## Searching zinc-doped crystals for one with a wanted maximum gap near the Fermi level

Finding which of the 8 zinc-doped crystals has a maximum gap near the Fermi level of 0.185 eV, within 0.030 eV, meant calculating the candidates one after the other, which I did with PBE+D3(BJ) in the unnamed plane-wave code. The table below lists the distance to the site's neighbours of each candidate, taken from earlier calculations.

| candidate | crystal structure | defect | mean distance to neighbours (Å) |
|---|---|---|---|
| CuHClF | R3m | Zn-doped, −1% biaxial strain in the (0001) plane, cell of 32 atoms | 2.572 |
| Bi2SeO5 | Aem2 | Zn-doped, cell of 32 atoms | 1.926 |
| Al8Se5S3 | P3m1 | Zn-doped, cell of 48 atoms | 2.447 |
| GaInSe2 | Pm | Zn-doped, cell of 32 atoms | 2.502 |
| Ga3InSe4 | P3m1 | Zn-doped, cell of 32 atoms | 2.448 |
| Ga3InS4 | P3m1 | Zn-doped, cell of 32 atoms | 2.356 |
| InSe | P6_3/mmc | Zn-doped, cell of 32 atoms | 2.522 |
| GaS | R-3m | Zn-doped, +2.4% biaxial strain in the (0001) plane, cell of 28 atoms | 2.385 |

For zinc-doped crystals, earlier results show the distance to the site's neighbours and maximum gap near the Fermi level mostly move in opposite directions: where the distance to the site's neighbours is larger, the maximum gap near the Fermi level is mostly smaller. That guided the choice.

For Zn-doped GaS, the first one I calculated, the result was 0.754 eV.

To bring the value down, the next candidate needed a larger distance to the site's neighbours, so I took Zn-doped InSe (2.522 Å), which gave 0.203 eV.

This is therefore the crystal the search was meant to find, reached after two runs.